## Finding a crystal with a target elastic constant C13 among crystals of space group R-3m

We have 13 crystals of space group R-3m and want one with an elastic constant C13 of 38.0 GPa, give or take 4.0 GPa. Each candidate gets its own SevenNet-l3i5 calculation in SevenNet 0.13.0. Earlier work has calculated the volume per atom for all candidates. The table lists them.

```
candidate   volume per atom (Å³)
Mg2AlGa3O8                  10.5
AlAuO2                      11.2
Ta2BP                       14.2
TiSnC2                      11.7
Y2Hf2InN5                   14.3
ZnSnTe2                     28.2
InP                         27.1
Sc3AlCd2O8                  12.7
Y2ScInN4                    13.5
RbBiO2                      19.3
Hf4TiC5                     12.1
LiDy4Cd2Fe                  24.7
AlInO2                      12.0
```

Earlier data on crystals of space group R-3m suggest that the volume per atom and the elastic constant C13 move apart: a larger volume per atom mostly comes with a lower elastic constant C13. The choice of candidates follows this.

The first candidate is AlAuO2, and its elastic constant C13 comes out at 83.1 GPa. Since the value lies above the target, we choose RbBiO2 for its larger volume per atom, 19.3 Å³. Its result is 36.4 GPa. This is the crystal the search is after, found after two runs.